The question is which of 11 films that contain zinc has an ionisation energy of 7.2 eV, within 0.1 eV. The ionisation energy is calculated with PBE0@PBE in GPAW 26.7.0, one candidate at a time. Before the calculations, the structures were relaxed with PBEsol. Values of the band gap from earlier calculations are available for all candidates and are given in the table.

| candidate | crystal structure | film | band gap (eV) |
|---|---|---|---|
| ZnSe(11-20) | wurtzite | 6.0 Å | 4.062 |
| ZnGeN2(100) | Pna2_1 | 13.6 Å | 3.142 |
| ZnO(001) | rock salt | 12.8 Å | 3.305 |
| ZnCdF4(010) | Cmmm | 14.0 Å | 5.979 |
| ZnCl2(100) | Pna2_1 | 12.8 Å | 5.517 |
| ZnGeP2(110) | I-42d | 7.7 Å | 1.975 |
| MgZnO2(11-20) | R3m | 9.7 Å | 4.404 |
| Zn2PI(11-20) | P3m1 | 4.0 Å | 4.438 |
| ZnS(110) | zinc blende | 15.1 Å | 4.279 |
| ZnCd2SeS2(100) | I-4m2 | 4.1 Å | 3.643 |
| MgZn2Te2Se(100) | Imm2 | 8.5 Å | 3.567 |

The choice was guided by earlier results for films that contain zinc, in which a larger band gap usually accompanied a higher ionisation energy.

The first candidate is ZnCd2SeS2(100), whose ionisation energy comes out as 6.6 eV. This is too low, so a crystal with a larger band gap is taken next: ZnS(110), with a band gap of 4.279 eV. It gives 7.3 eV. Its result meets the target of 7.2 eV within the tolerance, which identifies it as the crystal sought.